Pressure and the lattice parameter c of CoSn (P6/mmm)

Calculations with PBEsol in the unnamed plane-wave code were run to find the pressure that brings the lattice parameter c of CoSn (P6/mmm) to 4.020 Å, within 0.007 Å. For this search, the permitted settings are 0, 5, 10 and 20 GPa and no others.

At 0 GPa, the first run gives 4.170 Å. So far the value is too high. Since pressure usually shortens the lattice parameters, the next setting lies on the side that corrects this, and 5 GPa gives 4.126 Å. The last two runs, joined by a straight line, point to about 17.0 GPa. Taking the nearest setting, 20 GPa, gives 4.024 Å. This lies within the tolerance, and the search ends here.